It is to be determined at which biaxial strain in the (0001) plane the mean nearest-neighbour distance of NbWSe3S (P3m1) is 2.519 Å, with a tolerance of 0.001 Å. PBE+D3(BJ) calculations in GPAW are used for this. Runs are possible at -1, 0, +1 and +2 % and at no other settings.

A first run was made at +1 %, giving 2.525 Å.

It is known that stretching a crystal usually moves its atoms apart. As the current value is too high, 0 % is chosen for the next run, and a value of 2.519 Å is obtained.

The value is accepted, since it falls within the tolerance of the target. The search ends after two runs.